## Selecting from crystals of space group P-3m1 by minimum direct gap

For 11 crystals of space group P-3m1, r2SCAN calculations in VASP determine the minimum direct gap one crystal at a time until one matches 2.3 eV within 0.1 eV. We take the crystal structures from relaxations carried out with PBE+D3(BJ).

Each candidate comes with a known mean atomic mass, listed below.

| candidate | mean atomic mass (u) |
|---|---|
| TiSn3Se8 | 86 |
| GaInS2 | 62 |
| MoTeSe | 101 |
| Mo2Se3S | 77 |
| GaInSe2 | 86 |
| HfSnS4 | 71 |
| Sb2S3 | 68 |
| PbBi4Te7 | 161 |
| Al2S3 | 30 |
| Sn3Se2S4 | 71 |
| Al2InN3 | 35 |

Among crystals of space group P-3m1, a higher mean atomic mass mostly goes with a smaller minimum direct gap, according to earlier results. The search uses this to pick candidates. Sn3Se2S4 comes first and gives a minimum direct gap of 1.2 eV. Too low, so we choose Al2S3, whose mean atomic mass is lower at 30 u. Its result is 2.2 eV. With this result inside the tolerance, the search is complete.